## Target volume per atom in crystals of the NiAs type: a candidate search

Among 10 crystals of the NiAs type, one with a volume per atom of 14.556 Å³ (within 0.600 Å³) is sought. Candidates are calculated one after the other with SCAN in GPAW. The known values of mean atomic mass for all candidates are given in the following table.

| candidate | mean atomic mass (u) |
|---|---|
| PbTe | 167 |
| PtBi | 202 |
| AlAs | 51 |
| PdSb | 114 |
| SiGe | 50 |
| BaPt | 166 |
| LiCl | 21 |
| NbN | 53 |
| BeSe | 44 |
| NiSe | 69 |

Earlier results for crystals of the NiAs type indicate that those with a higher mean atomic mass mostly have a larger volume per atom, and the choice was guided by this.

PbTe was calculated first and gives 34.651 Å³. As the result is above the target, BeSe was chosen next for its lower mean atomic mass (44 u). This gives 14.801 Å³. This crystal meets the tolerance and is the one that was looked for.